We had 13 crystals of space group P2/m and wanted one with a formation energy of -2.74 eV/atom, give or take 0.10 eV/atom. Each candidate took its own PBEsol calculation in GPAW 26.7.0, one after the other.

From earlier calculations we already had the volume per atom of each candidate, listed below.

| candidate | volume per atom (Å³) |
|---|---|
| TiNbMo2 | 15.85 |
| Au3PtSn4 | 21.82 |
| ZrTiC2 | 11.65 |
| Nb7MoN8 | 10.38 |
| Ge4Te2SeS | 22.79 |
| SiGeSn2O8 | 10.37 |
| HfSi3O8 | 9.05 |
| HfTa2NbN4 | 10.71 |
| CoNi3Sn4 | 16.65 |
| VCuCl2F | 17.34 |
| Zr3SiO8 | 11.47 |
| Mg4TiSnO8 | 10.67 |
| HfNb2MoN4 | 10.63 |

The choice was guided by earlier results for crystals of space group P2/m, where those with a larger volume per atom mostly also had a higher formation energy. The search began with Ge4Te2SeS, at -0.16 eV/atom. Since the result was above the target, we moved to a smaller volume per atom and took ZrTiC2 (11.65 Å³), which gave -0.06 eV/atom. ZrTiC2 broke the rule of thumb and moved away from the target, so more than volume per atom was at play. The search went on. With the result above the target, we chose HfSi3O8, which had a smaller volume per atom at 9.05 Å³, and got -2.79 eV/atom. This was the crystal we wanted, so we stopped there.